# Biaxial strain in the (10-10) plane as a means of setting the density of ScGa2InO6 (P-3m1)

For ScGa2InO6 (P-3m1), we seek the biaxial strain in the (10-10) plane that brings the density to 5.896 g/cm³, allowing a deviation of 0.009 g/cm³. The values come from ABINIT calculations with PBEsol. Calculations are available at -3, -2, -1 and 0 % and at no other settings.

The search opens with a run at -2 %, which gives 5.954 g/cm³. It is known that stretching a crystal usually lowers its density. Given a value that is too high, the search turns to 0 %, where the result is 5.836 g/cm³. A linear estimate from the last two results puts the target near -1.0 %. The closest setting that can be used is -1 %, where the result is 5.895 g/cm³. Here the result agrees with the target of 5.896 g/cm³ to within the tolerance, and the search closes after three runs.